A target net spin moment per atom among films with (11-20) faces

There are 10 films with (11-20) faces to choose from. We want a net spin moment per atom of 1.311 μB, with a tolerance of 0.050 μB. VASP computes one candidate at a time with PBEsol.

The densities of states near the Fermi level below are taken from earlier calculations, one per candidate.

\begin{tabular}{lrrr}
\hline
candidate & crystal structure & film & DOS within 0.2 eV of the Fermi level (states/eV per atom) \\
\hline
CoW(11-20) & WC type & 4.0 Å & 1.278 \\
MnCoSn(11-20) & P6\_3/mmc & 6.4 Å & 0.959 \\
FePd(11-20) & R-3m & 4.0 Å & 1.005 \\
CoRh(11-20) & WC type & 9.2 Å & 1.398 \\
Ta2MnB6(11-20) & – & 9 Å, Mn at the surface & 0.266 \\
Ti2Al3Co3(11-20) & R3m & 5.5 Å & 0.983 \\
MnPtSb2(11-20) & – & 8 Å, Pt at the surface & 0.633 \\
CoCu2Ag(11-20) & P-6m2 & 6.5 Å & 0.708 \\
TiCrCN(11-20) & R3m & 8.9 Å & 0.558 \\
Al3Co(11-20) & R-3m & 8.4 Å & 0.707 \\
\hline
\end{tabular}

The choice rests on earlier results for films with (11-20) faces. There, a higher density of states near the Fermi level mostly comes with a larger net spin moment per atom.

FePd(11-20) is calculated first. Its net spin moment per atom is 1.687 μB. Too high. The next candidate needs a lower density of states near the Fermi level. We take CoCu2Ag(11-20), at 0.708 states/eV per atom. The result is 0.412 μB. The linear estimate from the last two results is a density of states near the Fermi level of about 0.917 states/eV per atom. The closest remaining candidate is MnCoSn(11-20), with 0.959 states/eV per atom. Its result is 1.333 μB. The result meets 1.311 μB. So this crystal is the answer.